Using PBEsol in the unnamed plane-wave code, I calculate the electron mean free path at 300 K of 10 crystals that contain copper one at a time until one reaches 15.7 nm within 0.5 nm. Earlier calculations provide the Drude plasma energy for all candidates, as follows.

| candidate | Drude plasma energy (eV) |
|---|---|
| AlCuRu2 (I-4m2) | 4.2 |
| Al4Cu (I4/mmm) | 9.3 |
| Cu3Au (Cu3Au type) | 7.2 |
| Ti2CuAg (P4/mmm) | 5.6 |
| Al3Cu (I4/mmm) | 10.4 |
| NbAlCuRh (P4mm) | 5.0 |
| AlCu2Pt (P-3m1) | 6.5 |
| AlCu2Ru (P-3m1) | 5.7 |
| Ti2GaCu (I4/mmm) | 4.9 |
| Al2CuRh3 (P4/mmm) | 4.9 |

Earlier results for crystals that contain copper show that those with a higher Drude plasma energy mostly have a longer electron mean free path at 300 K. I use this to choose the next candidate.

1. My first run is for Ti2GaCu, and the result is 3.8 nm.
2. The result is below the target. Next is AlCu2Pt, with a higher Drude plasma energy of 6.5 eV, which gives 15.3 nm.

This is the crystal I was looking for, so the search ends here.